# Finding the thickness of a film with (110) faces that sets the band gap of AlAs (zinc blende)

Which thickness of a film with (110) faces brings the band gap of AlAs (zinc blende) to 0.818 eV? We accept results within 0.020 eV. Each run is done with GPAW at the PBE level. The list of possible settings is fixed: 6.1, 10.1, 14.2 and 18.2 Å. Runs at other settings are not possible.

Starting point: 14.2 Å. This gives 0.871 eV. Too high so far. We do not yet know which way to move, so we test 6.1 Å. This gives 0.339 eV. The results at 6.1 Å and 14.2 Å bracket the target. We try 10.1 Å, which lies in between. The result is 0.815 eV. This matches 0.818 eV within the tolerance. No further runs are needed.